The question here is the strain along [0001] under uniaxial stress at which the volume per atom of Ag3BO3 (R32) comes to 14.10 Å³, within 0.02 Å³. It is answered by calculations with PET-OMat-S in UPET. Calculations can be done at -2.4, -1.2, 0, +1.2 and +2.4 % and at no other setting.

The first value, obtained at +1.2 %, is 14.02 Å³.

It is known that stretching a crystal usually gives it more volume. With the current value too low, the search continues at +2.4 %, which yields 14.11 Å³.

The result lies close enough to 14.10 Å³, so the search stops after two runs.